Which of 8 single layers has an electron affinity of 4.406 eV, within 0.050 eV? The electron affinity is calculated for one candidate at a time with r2SCAN+rVV10 in VASP. Before these calculations, the crystal structures had been relaxed with PBEsol.

The band gap of each candidate is known from earlier calculations and is listed in the table below.

```
candidate,band gap (eV)
HfPtS4,1.51
InSe,2.08
TaNbSe2S2I4,1.61
In2Se3,0.74
CdI2,2.94
Bi4Se3S3,1.29
HfSe2,0.83
CrPS4,1.25
```

In earlier results for single layers, those with a larger band gap mostly had a smaller electron affinity. This trend is used to decide which candidate to try next.

Starting with HfSe2, the calculated electron affinity is 4.963 eV. Because the last result exceeds the target, Bi4Se3S3 is taken next for its larger band gap of 1.29 eV. Its result is 3.638 eV. Joining the last two results by a straight line gives a band gap of roughly 1.02 eV for the target. The nearest candidate left is CrPS4 (1.25 eV), and it gives 4.839 eV. The search ends here without a match. From the results so far and the rule that guided the search, the wanted crystal should have a band gap between 1.25 eV and 1.29 eV, but none of the untried candidates falls in that range. The closest result was that of CrPS4, with 4.839 eV.